**Maximum zone-centre phonon frequency without LO shift among crystals of four elements**

The aim is to identify, among 12 crystals of four elements, a crystal whose maximum zone-centre phonon frequency without LO shift is 203.39 cm⁻¹ within 20.00 cm⁻¹. Calculations with MACE-MPA-0 in MACE 0.3.16 are performed on one candidate at a time. The volumes per atom of the candidates are known from previous calculations and are given below.

<table>
<tr><th>candidate</th><th>volume per atom (Å³)</th></tr>
<tr><td>Ba2ScCu3O7 (Pmmm)</td><td>13.36</td></tr>
<tr><td>Ti4AlCdC2 (P-6m2)</td><td>14.48</td></tr>
<tr><td>PaBa2LaO6 (Fm-3m)</td><td>18.76</td></tr>
<tr><td>Ga4InAuSe8 (F-43m)</td><td>23.95</td></tr>
<tr><td>Zn2AgBO4 (I-42m)</td><td>10.88</td></tr>
<tr><td>SiGe2SnO8 (Cmmm)</td><td>9.94</td></tr>
<tr><td>ZrHfGe2S8 (Immm)</td><td>21.17</td></tr>
<tr><td>ZrHf2C2N (P-3m1)</td><td>12.46</td></tr>
<tr><td>AlNiCuRu (P4mm)</td><td>12.41</td></tr>
<tr><td>Ba2NbBiO6 (Pmm2)</td><td>18.23</td></tr>
<tr><td>TiTaNbRu9 (P4mm)</td><td>14.79</td></tr>
<tr><td>BaSr2Ti3O9 (P-3m1)</td><td>12.55</td></tr>
</table>

Earlier results for crystals of four elements show that those with a larger volume per atom mostly have a lower maximum zone-centre phonon frequency without LO shift, and this tendency guides the choice of candidates.

The first calculation concerns AlNiCuRu and yields a maximum zone-centre phonon frequency without LO shift of 270.41 cm⁻¹. The value lies above the target. The next candidate is therefore Ba2ScCu3O7, with a larger volume per atom of 13.36 Å³, and its calculation yields 616.53 cm⁻¹. The result for Ba2ScCu3O7 moved away from the target, contrary to the rule of thumb, which shows that the volume per atom does not determine the outcome alone. The search continues nonetheless. As the result is too high, ZrHfGe2S8 is chosen next, its volume per atom of 21.17 Å³ being larger. It produces 352.39 cm⁻¹. Because this value is above the target, the next calculation concerns Ga4InAuSe8, whose volume per atom is larger, at 23.95 Å³. It returns 214.88 cm⁻¹. Accordingly, this is the crystal sought, and no further candidates need to be examined.